Selecting crystals that contain zinc by isotopically pure lattice thermal conductivity at 300 K

Among 8 crystals that contain zinc, the target is an isotopically pure lattice thermal conductivity at 300 K of 18 W/(m K) to within 1 W/(m K). Calculations use PET-OMAD-S in UPET 0.3.1 and treat one candidate at a time. Earlier calculations give the transverse speed of sound of each candidate, listed below.

| candidate | structure | transverse speed of sound (km/s) |
|---|---|---|
| SrZn2P2 | P-3m1 | 3.1 |
| MgZnAl4O8 | F-43m | 5.0 |
| ZnCdTe2 | P3m1 | 1.7 |
| ZnHgSe2 | Pmn2_1 | 1.7 |
| ZnCdHgSe3 | Imm2 | 1.7 |
| Mg2Zn2CdS5 | I-4m2 | 2.5 |
| Zn2AlAgSe4 | I-42m | 2.1 |
| ZnBeS2 | I-42d | 3.7 |

Earlier results for crystals that contain zinc show that those with a higher transverse speed of sound mostly have a higher isotopically pure lattice thermal conductivity at 300 K. This guides the choice of candidates.

Candidate 1, ZnCdTe2, yields 4 W/(m K). Since the value is below the target, the next candidate has a higher transverse speed of sound: SrZn2P2 at 3.1 km/s, giving 8 W/(m K). To bring the value up, ZnBeS2 is chosen for its higher transverse speed of sound of 3.7 km/s. It yields 23 W/(m K). No untried candidate has a transverse speed of sound between 3.1 km/s and 3.7 km/s, the range that the results and the search rule point to. The search therefore ends without a result after three runs. The closest computed value was ZnBeS2's, 23 W/(m K).